### Matching a wanted band gap among crystals that contain hafnium

Can one of 13 crystals that contain hafnium reach a band gap of 1.4 eV? A match within 0.1 eV counts. We test candidates one after another with PBE, run in GPAW 26.7.0. The crystal structures were relaxed beforehand with a different method, PBEsol. One property is known from the start: the mean atomic mass. The table lists it for every candidate.

```json
[
  {"candidate": "HfCo6Ge6 (P6/mmm)", "mean atomic mass (u)": 74},
  {"candidate": "KLaHf2O6 (Amm2)", "mean atomic mass (u)": 63},
  {"candidate": "ZrHfSi2O8 (Imm2)", "mean atomic mass (u)": 38},
  {"candidate": "Hf3Al5 (Pmmm)", "mean atomic mass (u)": 84},
  {"candidate": "Zr2HfSiO8 (Pmm2)", "mean atomic mass (u)": 43},
  {"candidate": "BaCaHf2O6 (Amm2)", "mean atomic mass (u)": 63},
  {"candidate": "HfSiC2 (R3m)", "mean atomic mass (u)": 58},
  {"candidate": "HfTiSi2O8 (Imm2)", "mean atomic mass (u)": 34},
  {"candidate": "ZrHfSe4 (I-4m2)", "mean atomic mass (u)": 98},
  {"candidate": "Hf4Nb2C3N3 (Pm)", "mean atomic mass (u)": 81},
  {"candidate": "HfSiGeSnO8 (Pmmm)", "mean atomic mass (u)": 44},
  {"candidate": "HfC (P6_3mc)", "mean atomic mass (u)": 95},
  {"candidate": "HfCdO3 (C2/m)", "mean atomic mass (u)": 68}
]
```

A rule of thumb guides the next pick. In earlier results for crystals that contain hafnium, those with a higher mean atomic mass mostly have a smaller band gap. First up is Zr2HfSiO8, with a band gap of 1.7 eV. Too high. HfSiGeSnO8 has a higher mean atomic mass, namely 44 u, so it comes next. It gives 1.5 eV. So the search has found its crystal. It took two runs.